### Finding the strain along [001] under uniaxial stress that gives Ge2Se3S (C2) a desired uniaxial stress

Calculations with PET-MAD-S 1.6 in UPET are used to determine the strain along [001] under uniaxial stress at which Ge2Se3S (C2) reaches a uniaxial stress of 0.17 GPa, allowing a deviation of 0.04 GPa. Calculations are available only at -1.6, -0.8, +0.8 and +1.6 %, so the answer can be given only in terms of these settings.

The first setting tried is -0.8 %, which gives -0.22 GPa.
The present value is too low. Given that more stretching needs more tensile stress, the appropriate step is towards +1.6 %, and the run at that setting returned 0.38 GPa.
A straight line through the last two runs reaches the target at about +0.76 %. The nearest available setting is +0.8 %, which gives 0.17 GPa.
No further calculation is required, as this result already lies within the tolerance.